Our aim was to find a candidate among 9 crystals that contain aluminium with a Sommerfeld coefficient within 0.1 mJ/(K²·mol of atoms) of 3.2 mJ/(K²·mol of atoms). The calculations were done one crystal at a time in w2dynamics with PBEsol+DMFT. Before these calculations, the crystal structures had been relaxed with r2SCAN. The calculations assume a paramagnet at 600 K.

For each candidate, the quasiparticle mass enhancement is known from previous calculations:

```
candidate           mass enhancement
TaAlMoC (P6_3mc)                 1.1
TiAl10W (P312)                   1.2
V6AlSn (Pm-3)                    1.4
Nb4AlSiN2 (P-6m2)                1.1
Al2RhIr (Heusler)                1.1
NbAl3 (Cu3Au type)               1.1
Cr2Al (I4/mmm)                   1.3
AlGaRh2 (Heusler)                1.1
AlMo (Cmmm)                      1.1
```

Earlier results for crystals that contain aluminium show that those with a larger quasiparticle mass enhancement mostly have a larger Sommerfeld coefficient. We used this to guide which candidate to try.

The first candidate is Al2RhIr, and its Sommerfeld coefficient comes out as 0.9 mJ/(K²·mol of atoms). That falls short of the target. Moving to a larger quasiparticle mass enhancement, we tried TiAl10W at 1.2, which gives 1.3 mJ/(K²·mol of atoms). The value is below the target, so we picked Cr2Al, which has a larger quasiparticle mass enhancement (1.3). Its result is 3.3 mJ/(K²·mol of atoms). Since this is within the tolerance of the target, we can stop here.